The task for FePt (P4/mmm) is to find the thickness of a film with (110) faces that brings its work function to 4.77 eV, within 0.01 eV, using AM05 calculations in SIESTA 5.4.2. The geometries used here come from an earlier relaxation with PBEsol. Of all possible settings, only 3.8, 5.7, 7.6 and 9.5 Å can be used in a run.

A first run is made at 3.8 Å and gives 4.86 eV. With the starting run at the edge of the range and its value too high, all remaining candidates lie on one side. Result for 5.7 Å: 4.85 eV.

Right direction, too short a step. Moving on to 9.5 Å gives 4.72 eV. Since the results at 5.7 Å and 9.5 Å bracket the target, 7.6 Å is tried next and gives 4.77 eV. This meets the tolerance. Search finished.

The table below collects every run so far, in order of execution.

```
thickness (Å)  work function (eV)
3.8                          4.86
5.7                          4.85
9.5                          4.72
7.6                          4.77
```